In this section, 10 crystals of four elements were searched for one with a Young's modulus of 104 GPa to within 6 GPa. The runs were made one after another with SevenNet-0 in SevenNet. Earlier calculations had already given the volume per atom for every candidate. These values are collected below.

\begin{tabular}{lrr}
\hline
candidate & structure & volume per atom (Å³) \\
\hline
Ga2CuPSe2 & I-4m2 & 21.93 \\
Zr2HfNbO8 & C222 & 14.44 \\
Hf3Fe3Ge2Pb & P-62m & 16.53 \\
Ta2NbVC2 & P3m1 & 13.53 \\
BaSrRu2O6 & Amm2 & 13.15 \\
Ba2HfTaO6 & Fm-3m & 14.51 \\
LuYSc2O6 & R3 & 13.61 \\
La4SnPb3O4 & I4mm & 24.87 \\
MoSn3TeS7 & R3m & 24.90 \\
Zr3WSi2Ge2 & Pm & 17.43 \\
\hline
\end{tabular}

Previous results had indicated that, among crystals of four elements, a larger volume per atom usually meant a lower Young's modulus, and candidates were chosen with this in view. Starting with La4SnPb3O4, the calculation gave 41 GPa. The result fell short of the target, and a candidate with a smaller volume per atom was chosen, Ga2CuPSe2 at 21.93 Å³. This gave 62 GPa. A straight line through the last two results put the target at a volume per atom of about 16.05 Å³. Of the candidates left, Hf3Fe3Ge2Pb came nearest, at 16.53 Å³, and it gave 104 GPa. The crystal examined last was accordingly the one being looked for.